**Minimum direct gap as a selection criterion for crystals with the rock-salt structure**

Among 8 crystals with the rock-salt structure we look for a crystal whose minimum direct gap is 5.152 eV to within 0.200 eV. Each candidate is calculated separately with PBE, using GPAW. The structures were not relaxed with the method used here but were obtained earlier with r2SCAN.

The search is guided by the mean atomic mass, which is known for all candidates:

| candidate | mean atomic mass (u) |
|---|---|
| InCl | 75 |
| MgSe | 52 |
| LiCl | 21 |
| PbSe | 143 |
| NaH | 12 |
| PbS | 120 |
| TlCl | 120 |
| MgS | 28 |

For crystals with the rock-salt structure, earlier results suggest that a higher mean atomic mass usually comes with a smaller minimum direct gap, so the choice follows that trend.

1. We start with MgSe, which gives 2.573 eV.
2. Since the value falls short of the target, we turn to a crystal with a lower mean atomic mass, LiCl (21 u). Its result is 6.396 eV.
3. Joining the last two results by a straight line gives a mean atomic mass of about 31 u for the target. Among those left, MgS is closest, at 28 u, and it gives 3.772 eV.

In all, three runs were made, with 5.152 eV as the aim. The results and the guiding rule narrow the mean atomic mass of the wanted crystal to the range from 21 u to 28 u. No candidate still untried lies in this range, so the search closes without a match. The best result was LiCl's, at 6.396 eV.